Finding a match for a specified density among crystals that contain silicon

We searched among 9 crystals that contain silicon for one with a density of 8.515 g/cm³, within 0.200 g/cm³, calculating the density with PET-MAD-S 1.6 in UPET for one candidate at a time. The known values of the mean atomic mass for the candidates are collected in the following table.

```json
[
  {"candidate": "Si3N4 (P6_3/m)", "mean atomic mass (u)": 20.0},
  {"candidate": "PtSi2 (Pnnm)", "mean atomic mass (u)": 83.8},
  {"candidate": "Si5PbN8 (Pm)", "mean atomic mass (u)": 32.8},
  {"candidate": "NiPd2PtSi4 (Pm)", "mean atomic mass (u)": 72.4},
  {"candidate": "Si4GeSn3 (Pm)", "mean atomic mass (u)": 67.6},
  {"candidate": "HfVSi2 (Pmmm)", "mean atomic mass (u)": 71.4},
  {"candidate": "Si10GeSn (Pm)", "mean atomic mass (u)": 39.3},
  {"candidate": "SnSiO4 (P2_1/c)", "mean atomic mass (u)": 35.1},
  {"candidate": "Si2GeC (Pmn2_1)", "mean atomic mass (u)": 35.2}
]
```

Earlier results for crystals that contain silicon show that those with a higher mean atomic mass mostly also have a higher density, and this trend guided the choice among the candidates.

The first candidate, Si5PbN8, gives a density of 4.778 g/cm³. This is below the target, so we turned to a crystal with a higher mean atomic mass, namely NiPd2PtSi4 (72.4 u), which gives 8.489 g/cm³. The crystal thus meets the target of 8.515 g/cm³ within the tolerance and is the one the search was aimed at.